Calculations with r2SCAN in VASP are used to find which of 15 crystals that contain gallium has an effective electron mass of 0.31 mₑ. Candidates are taken one by one, and a deviation of up to 0.02 mₑ is accepted. Before these calculations, the structures had been relaxed with PBE.

Previous calculations provide the minimum direct gap for all candidates:

<table>
<tr><th>candidate</th><th>structure</th><th>minimum direct gap (eV)</th></tr>
<tr><td>Al6GaAs7</td><td>R3m</td><td>1.64</td></tr>
<tr><td>GaInP2</td><td>P3m1</td><td>0.96</td></tr>
<tr><td>AlGaCu2O4</td><td>P-3m1</td><td>2.38</td></tr>
<tr><td>YGaN2</td><td>Cm</td><td>2.30</td></tr>
<tr><td>Lu3GaO6</td><td>R3</td><td>4.72</td></tr>
<tr><td>Y3GaO6</td><td>R3</td><td>4.80</td></tr>
<tr><td>YScGa2N4</td><td>Cm</td><td>1.73</td></tr>
<tr><td>GaAl3As4</td><td>P-43m</td><td>1.55</td></tr>
<tr><td>Ga3In2AsP4</td><td>Imm2</td><td>1.09</td></tr>
<tr><td>Ga6SbAsP4</td><td>Cm</td><td>0.49</td></tr>
<tr><td>Al2GaSb2As</td><td>P3m1</td><td>0.45</td></tr>
<tr><td>GaInTl2Se4</td><td>I-42m</td><td>1.04</td></tr>
<tr><td>GaPb3PO7</td><td>P6_3mc</td><td>2.95</td></tr>
<tr><td>AlGaWO6</td><td>P-42_1m</td><td>1.78</td></tr>
<tr><td>AlGaO3</td><td>R32</td><td>4.61</td></tr>
</table>

Earlier results for crystals that contain gallium show that those with a larger minimum direct gap mostly have a larger effective electron mass. This guides the choice of the next candidate.

1. For a start, GaInP2 is taken. Its effective electron mass is 0.11 mₑ.
2. The result is below the target. A crystal with a larger minimum direct gap is next, YGaN2 at 2.30 eV, and it gives 0.30 mₑ.

This crystal is the one that was looked for, and the search ends after two runs.